Among 13 crystals of space group R3m, we want the one that reaches a minimum optical phonon frequency of 51.6 cm⁻¹, within 4.0 cm⁻¹. We compute the minimum optical phonon frequency with PET-OMat-S in UPET 0.3.1, one crystal after another.

Earlier calculations tell us the mean nearest-neighbour distance of all the candidates. Let us write them down.

| candidate | mean nearest-neighbour distance (Å) |
|---|---|
| SiSnC2 | 1.9635 |
| LiAuI2 | 2.7956 |
| GaAg3Au3Sb | 2.8175 |
| YScAl2N4 | 2.1793 |
| CoNi2Pt | 2.5062 |
| AlIn6As2N5 | 2.2315 |
| ZnAlSbSe | 2.5381 |
| Ge3Sn2Pb2C | 2.5458 |
| Hg5Te4Se | 2.8320 |
| BeCdSeS | 2.3092 |
| CaFe4HgO8 | 2.0192 |
| GeTe | 2.8404 |
| MnCo2Pd2 | 2.5391 |

Here the mean nearest-neighbour distance helps us. For crystals of space group R3m, earlier results show that a larger mean nearest-neighbour distance mostly means a lower minimum optical phonon frequency, so we pick candidates accordingly. We start with CoNi2Pt, and its minimum optical phonon frequency comes out at 77.0 cm⁻¹. That is too high, so we pick a crystal with a larger mean nearest-neighbour distance: Ge3Sn2Pb2C, at 2.5458 Å, which gives 24.4 cm⁻¹. The result is below the target, so we go for a smaller mean nearest-neighbour distance. With ZnAlSbSe, at 2.5381 Å, we get 50.6 cm⁻¹. ZnAlSbSe gives 50.6 cm⁻¹, which meets the target of 51.6 cm⁻¹ after three runs.